A target mean nearest-neighbour distance of 2.554 Å, with a tolerance of 0.002 Å, is set for WSe2 (single layer). The required biaxial strain in its plane is located by calculations with GFN1-xTB in tblite 0.8.0. Runs are possible only at the following settings: 0, +1, +2 and +4 %.

A value of 2.538 Å results from the initial run at +2 %.

Because stretching a crystal usually moves its atoms apart, and the value so far is too low, the search was moved to +4 %. A value of 2.555 Å was found. The tolerance is met, and the search is concluded after two runs.